Sought is the strain along [100] under uniaxial stress that brings the density of Ge5Pb (C2/m) to 5.867 g/cm³, to within 0.007 g/cm³, as calculated with PBE in GPAW 26.7.0. Results can be obtained for -1.5, 0, +1.5 and +3 %, and for no other settings.

To begin, 0 % is tried, giving 5.916 g/cm³.

Here the value is too high. It is known that stretching a crystal usually lowers its density, so +3 % is chosen next. The run gives 5.830 g/cm³.

Drawing a straight line through the last two results puts the target at about +1.7 %, so +1.5 % is run next and gives 5.872 g/cm³.

This is within the tolerance, so the search ends here.